# Controlling the minimum direct gap of Zn5Te4Se (I-4) with the thickness of a film with (100) faces: a worked exercise

The minimum direct gap of Zn5Te4Se (I-4) depends on the thickness of a film with (100) faces. We look for the thickness of a film with (100) faces at which it equals 1.327 eV, within 0.040 eV. All runs use PBEsol in Quantum ESPRESSO. The allowed settings are 4.7, 9.5, 14.2 and 18.9 Å, and no others.

Step 1: run at 4.7 Å. The value is 1.992 eV. The first setting lies at the end of the range. Its value is too high. So the search continues on the one side that is left, with 9.5 Å. This gives 1.349 eV. This lies within the tolerance, so we are done.